Among 14 films with (111) faces, the aim is to find one with a surface energy of 1.57 J/m², within 0.06 J/m², calculating one candidate at a time with r2SCAN in VASP.

Earlier calculations give the mean nearest-neighbour distance of each candidate, as listed below.

```
candidate     crystal structure    film  mean nearest-neighbour distance (Å)
Pd(111)                     fcc  13.4 Å                                2.760
Th3Na(111)           Cu3Au type  14.3 Å                                3.442
K2Te(111)          antifluorite  19.0 Å                                3.533
CdPt3(111)           Cu3Au type   9.2 Å                                2.783
Cs2SnI6(111)              Fm-3m  20.0 Å                                3.157
Cu3Au(111)           Cu3Au type   8.6 Å                                2.587
YIn3(111)            Cu3Au type   5.3 Å                                3.039
Ni2Si(111)         antifluorite   6.1 Å                                2.237
Ca2Si(111)         antifluorite  12.4 Å                                3.096
Ru(111)                     fcc   4.4 Å                                2.504
HgPt3(111)           Cu3Au type  11.6 Å                                2.811
Cu2O(111)                 Pn-3m   7.3 Å                                1.837
Cu3Pt(111)           Cu3Au type   4.2 Å                                2.542
Rb2S(111)          antifluorite   9.0 Å                                3.365
```

Among films with (111) faces, a larger mean nearest-neighbour distance has mostly gone with a lower surface energy in earlier results, and the choice of candidates follows this.

A first calculation for YIn3(111) yields 0.80 J/m². Since the value is too low, a crystal with a smaller mean nearest-neighbour distance is chosen next. This is Ru(111), with 2.504 Å, and it gives 2.38 J/m². Drawing a straight line through the last two results places the target near a mean nearest-neighbour distance of 2.778 Å. The closest remaining candidate is CdPt3(111), with 2.783 Å, which yields 1.35 J/m². According to a linear estimate from the last two results, the target lies at a mean nearest-neighbour distance of about 2.723 Å. Among those left, Pd(111) is nearest (2.760 Å) and gives 1.54 J/m². With this result inside the tolerance, the search among crystals ends after four runs.